### Target transverse strain of Ni2Pt (I4/mmm): search over strain along [110] under uniaxial stress

Sought: the strain along [110] under uniaxial stress that gives Ni2Pt (I4/mmm) a transverse strain of −0.3 %, within 0.1 %. All runs were made with PET-OMat-S in UPET. No settings other than -1.6, -0.8, +0.8 and +1.6 % were considered in the calculations.

At −0.8 %, the first run yields 0.3 %. The next run used +0.8 %, which gave −0.3 %. This setting was chosen on the side indicated by physics, since a crystal that is stretched in one direction usually shrinks across it and the preceding value was too high. The target −0.3 % is thereby reached within the tolerance, and no further runs were made.